**On the choice of biaxial strain in the (100) plane that gives BiI (C2/m) a desired band gap**

This section follows a search for the biaxial strain in the (100) plane that gives BiI (C2/m) a band gap of 0.460 eV, within 0.007 eV, the band gap being calculated with optB88-vdW in SIESTA 5.4.2. It should be kept in mind that the available settings are restricted to -0.5, 0, +0.5 and +1 %, and no calculation can be performed between or beyond them.

We begin at 0 %, where the calculation gives 0.565 eV. As the result is too high and one run is not enough to tell the direction, we try +0.5 % next, which gives 0.514 eV.

On a linear estimate based on the last two runs the target lies at roughly +1.03 %. Of the settings available, +1 % comes closest, and there the result is 0.463 eV. The result falls within the tolerance of the target, and the search is complete after three runs.